Which of 14 crystals that contain nitrogen has a density of 15.07 g/cm³, within 0.40 g/cm³? The density is calculated for one candidate at a time with rev-vdW-DF2 in VASP.

Each candidate is listed below together with its known mean atomic mass.

```
candidate      structure  mean atomic mass (u)
CuSnH12N2O6          P-1                  14.5
TaNbN2              Imm2                  75.5
NbMoN2            P4/mmm                  54.2
GaPN2              P-62m                  32.2
ScBN2                R3m                  20.9
Co2NF                R3m                  37.7
Al2B4P3N3           P3m1                  19.3
WMoN2               Pmm2                  77.0
TaN            NiAs type                  97.5
Al3B2AsN6           P3m1                  21.8
B5SbN6                Cm                  21.7
ZnSnN2            Pna2_1                  53.0
ScGa2BN4            P3m1                  31.4
InN          zinc blende                  64.4
```

The selection is guided by a trend seen in earlier results for crystals that contain nitrogen: those with a higher mean atomic mass tend to have a higher density. Calculation begins with Co2NF, which gives 5.69 g/cm³. The result is too low, so a crystal with a higher mean atomic mass is taken next: TaN, with a mean atomic mass of 97.5 u. It gives 15.21 g/cm³. This candidate satisfies the target within the tolerance, which completes the search after two runs.